To identify a crystal with a minimum optical phonon frequency of 32 cm⁻¹ (tolerance 4 cm⁻¹) among 11 crystals that contain gallium, candidates were calculated sequentially with r2SCAN in the unnamed code.

Values of volume per atom for each candidate, from earlier calculations, are listed below.

<table>
<tr><th>candidate</th><th>structure</th><th>volume per atom (Å³)</th></tr>
<tr><td>Al2GaP3</td><td>P3m1</td><td>20.46</td></tr>
<tr><td>Al3Ga2InSb6</td><td>P3m1</td><td>30.17</td></tr>
<tr><td>YAlGaN3</td><td>P3m1</td><td>10.73</td></tr>
<tr><td>Ga3AlN4</td><td>P3m1</td><td>11.13</td></tr>
<tr><td>Li2GaAu</td><td>F-43m</td><td>14.69</td></tr>
<tr><td>ZnAlGaSe4</td><td>I-4</td><td>24.21</td></tr>
<tr><td>GaInP2</td><td>Pmn2_1</td><td>22.86</td></tr>
<tr><td>Ga3Ag2</td><td>P-3m1</td><td>18.68</td></tr>
<tr><td>Ga2In5P7</td><td>R3m</td><td>24.18</td></tr>
<tr><td>AlGa2AsN2</td><td>C222_1</td><td>14.28</td></tr>
<tr><td>AlGaCu2Se4</td><td>I-4</td><td>21.72</td></tr>
</table>

Earlier results for crystals that contain gallium show that those with a larger volume per atom mostly have a lower minimum optical phonon frequency. This guides the choice of candidates. ZnAlGaSe4 is calculated first and gives 83 cm⁻¹. Above target. Next is Al3Ga2InSb6, with a larger volume per atom (30.17 Å³). Result: 28 cm⁻¹. This is the required crystal. The search is complete after two runs.